My aim was a crystal with a density of 13.7 g/cm³, within 0.3 g/cm³, chosen from 11 crystals of space group Imma that contain tungsten. I calculated each candidate's density in turn with PET-OMAD-S in UPET 0.3.1.

The table gives the mean atomic mass of each candidate, which I knew beforehand:

```
candidate  mean atomic mass (u)
ZrTaW                    152.00
HfWS4                     81.76
HfWC2                     96.59
WMoO6                     46.97
WSe3                     105.19
WO3                       57.96
TiTaW                    137.55
ZrNbW                    122.66
WS3                       70.00
AlCuW                     91.46
ZrVW                     108.67
```

Earlier results offer a useful hint for crystals of space group Imma that contain tungsten. Those with a higher mean atomic mass mostly also have a higher density, so I chose with that in mind.

I started with HfWS4, which gives 7.2 g/cm³. That is too low, so next comes a crystal with a higher mean atomic mass: ZrTaW, with 152.00 u. It gives 13.6 g/cm³. This crystal fits the target of 13.7 g/cm³, and I stopped there after two runs.